The aim is to find the pressure at which the band gap of BaMnO3 (P6_3/mmc) reaches 0.16 eV, within 0.01 eV. Calculations with PBE in CP2K 2026.2 are used to answer this. The crystal structures used here had been relaxed beforehand with PBEsol. Only the settings 0, 1.5, 3 and 4.5 GPa were available for the runs.

A first calculation at 0 GPa returns 0.34 eV.

The opening run sat at one end of the available settings, and the value it produced was too high. The remaining candidates all lie on one side, so 3 GPa comes next. Its result is 0.22 eV.

From the last two runs, a linear estimate puts the target at about 4.5 GPa. The closest setting available is 4.5 GPa, and there the result is 0.15 eV.

That value is close enough to the target of 0.16 eV, and no further runs are needed.